Point defects in crystals that contain lead: screening for a target maximum gap near the Fermi level

Among 10 point defects in crystals that contain lead, we look for a maximum gap near the Fermi level of 0.93 eV within 0.07 eV, running r2SCAN calculations in GPAW 26.7.0 for one candidate at a time. Earlier calculations give the change in volume per atom for each candidate, as the table lists.

```
candidate   crystal structure                      defect  change in volume (%)
Pb3TeS2                 P-3m1  Cl-doped, cell of 24 atoms                 −0.82
SnPb4S5                  Immm                      25% Li                 −7.82
PbS                 rock salt                      25% Au                 −1.89
Pb2SeS                 P4/nmm                       25% P                 −1.19
Si4PbC5                   I-4                        5% N                 −0.39
PbCl2                    Pnma                      25% Sb                  3.57
Mg2Pb4SeS5               P3m1  Au-doped, cell of 36 atoms                 −1.27
CdPbTeS                   R3m  Bi-doped, cell of 28 atoms                  0.33
SiPbC2                   P3m1                      25% Ga                 −5.04
SnPbTeSe                  R3m                    14.3% Cl                  2.37
```

Among point defects in crystals that contain lead, a larger change in volume per atom mostly goes with a larger maximum gap near the Fermi level, according to earlier results. The search uses this to pick candidates.

We start with SiPbC2 with 25% Ga, which gives 0.44 eV. Too low. We therefore turn to PbS with 25% Au, whose change in volume per atom is larger at −1.89 %, and obtain 0.43 eV. Against the rule of thumb, PbS with 25% Au takes us further from the target. The change in volume per atom is clearly not all that counts, and we go on. To bring the value up, we take Si4PbC5 with 5% N, a crystal with a larger change in volume per atom of −0.39 %. The result is 2.33 eV. The linear estimate through the last two points is a change in volume per atom of −1.50 %. The nearest candidate still open is Au-doped Mg2Pb4SeS5, with −1.27 %. The result is 0.97 eV. This is the crystal in question, and the search ends after four runs.